### Which of the films that contain sulfur has the wanted ionisation energy

This part records a search among 12 films that contain sulfur for an ionisation energy of 5.31 eV, within 0.06 eV. Each candidate was calculated on its own with HSE06 in VASP. The table below lists the band gap of each candidate, taken from earlier calculations.

| candidate | crystal structure | film | band gap (eV) |
|---|---|---|---|
| MgHgS2(010) | Cm | 10.3 Å | 2.663 |
| ZnAlPS(11-20) | R3m | 5.7 Å | 1.976 |
| SrS3(100) | Aea2 | 6.7 Å | 2.291 |
| Zn3HgS4(11-20) | P3m1 | 9.6 Å | 2.679 |
| InAg2BS4(100) | I-4 | 13.9 Å | 2.332 |
| Mg2AlAgS4(100) | I-42m | 14.2 Å | 2.516 |
| RhSbS(001) | P2_13 | 12.0 Å | 0.815 |
| SnS2(110) | I-42d | 10.1 Å | 2.726 |
| Zn2Cd3Te3S2(11-20) | R3m | 8.5 Å | 2.362 |
| Ag2SnSeS2(100) | Cmc2_1 | 18.3 Å | 1.572 |
| AlCu2BS4(100) | I-4 | 7.6 Å | 2.118 |
| BaTiS4(001) | C2/c | 13.9 Å | 2.318 |

In my earlier results for films that contain sulfur, those with a larger band gap mostly also have a higher ionisation energy. I used this to guide the choice, but only within films that contain sulfur.

The first candidate was Zn3HgS4(11-20). Its ionisation energy came out as 6.47 eV. Since the result was too high, the next candidate needed a smaller band gap. I chose Ag2SnSeS2(100), with 1.572 eV, and got 5.89 eV. Too high. I picked RhSbS(001) next, with a smaller band gap of 0.815 eV, and obtained 5.26 eV. Since this result is within the tolerance, I stopped here. This is the crystal the search was for.